## Tuning the maximum zone-centre phonon frequency without LO shift of WMoTe2S2 (P-6m2) by biaxial strain in the (0001) plane

At which biaxial strain in the (0001) plane does the maximum zone-centre phonon frequency without LO shift of WMoTe2S2 (P-6m2) reach 403.93 cm⁻¹, within 0.50 cm⁻¹? I answer this question with calculations using PBE+D3(BJ) in GPAW 26.7.0. Calculations are available only at the following settings: -1.5, -0.75, 0, +0.75 and +1.5 %.

A first calculation at 0 % yields 404.99 cm⁻¹.

As the value is too high and its dependence on the setting is not yet known, I made a second run at +0.75 %. It gives 403.79 cm⁻¹.

The result falls within the tolerance, and two runs were enough to reach it.